This part of the report searches for the biaxial strain in the (001) plane that gives ZnS (zinc blende) a volume per atom of 19.36 Å³, within 0.03 Å³, based on calculations with PBE+D3 in CP2K 2026.2. Only the settings -1.5, 0, +1.5 and +3 % were available for the runs.

The search begins at 0 %, where the result is 19.61 Å³. Physics gives a clear hint here: stretching a crystal usually gives it more volume. With the value too high, the next setting to try was −1.5 %, and it produced 19.37 Å³. Since this result lies within the tolerance, the search was complete after two runs.